This section describes how I searched for the share of Zn replaced by Mg at which the lattice parameter b of Zn4CdTe5 (Cm) equals 4.625 Å within 0.010 Å, with calculations at the PET-OMat-S level in UPET. Only 0, 37.5, 50, 75 and 100 % can be used as settings.

A first run at 0 % results in 4.431 Å. The value from the first run, taken at an end of the range, was too low. The settings left to try all lie on the same side of it. Of these, 50 % is next, with a result of 4.518 Å.

The change was in the right direction but too small. Going further, to 100 %, gives 4.627 Å. The value is within the tolerance, so the search was complete after three runs.